# Mean nearest-neighbour distance of SnS (Cmcm) as a function of biaxial strain in the (100) plane

The biaxial strain in the (100) plane at which the mean nearest-neighbour distance of SnS (Cmcm) equals 2.5839 Å, to within 0.0007 Å, is found by calculations in MACE with MACE-MPA-0+D3(BJ). The set of settings for which results can be obtained is limited to -1.5, -1, -0.5 and 0 %.

Starting at 0 % gives 2.5890 Å. The last result is too high, and stretching a crystal usually moves its atoms apart. Accordingly, −1 % is tried next. It yields 2.5825 Å.

The results at −1 % and 0 % bracket the target. A run at −0.5 %, which lies between them, gives 2.5859 Å. Between −1 % and −0.5 % there is no further setting, and the target 2.5839 Å falls between their results. Neither is within the tolerance. The best available setting is −1 %, which gives 2.5825 Å. Interpolating linearly gives an estimate of about −0.79 %.